The aim here is to find the biaxial strain in the (001) plane at which Ge4TeSe3 (Pm) has a volume per atom of 24.5 Å³, to within 0.1 Å³. The runs were done with r2SCAN+rVV10 in VASP 6.6.1. Calculations are available only at the following settings: -3, -2, -1 and 0 %.

A first calculation at -3 % yields 23.7 Å³.

The value so far is too low. Since stretching a crystal usually gives it more volume, the next setting to try is -1 %, which gives 24.5 Å³.

This is within the tolerance of the target, so the search stops here after two runs.